### A search through films that contain nickel for a specific electron affinity

To find which of 8 films that contain nickel has an electron affinity of 4.0 eV within 0.2 eV, I calculated the electron affinity for one candidate at a time with PBEsol in the unnamed plane-wave code. The mean nearest-neighbour distance of every candidate is available from previous calculations, listed below.

```
candidate       crystal structure                    film  mean nearest-neighbour distance (Å)
MnNiF6(11-20)                 R-3                   4.9 Å                                 1.79
SrNiO2(001)                  Cmcm                   7.4 Å                                 2.00
BaNiF6(11-20)                   –  11 Å, F at the surface                                 1.90
SrNiO3(10-10)              P6_3mc                  18.5 Å                                 2.00
HfNiGe(110)          half-Heusler                   8.2 Å                                 2.43
CsNiCl3(11-20)           P6_3/mmc                  14.2 Å                                 2.57
BaNiO3(11-20)              P6_3mc                  11.2 Å                                 2.02
NiWO4(001)                   P2/c                   7.3 Å                                 1.84
```

Looking at earlier results for films that contain nickel, the ones with a larger mean nearest-neighbour distance mostly show a smaller electron affinity, so the mean nearest-neighbour distance serves as a guide in the choice.

I started with BaNiF6(11-20), which gives 7.2 eV.

Too high. A larger mean nearest-neighbour distance should help, so HfNiGe(110) is next, with a mean nearest-neighbour distance of 2.43 Å, and it gives 4.1 eV.

So this crystal is the one, found after two runs.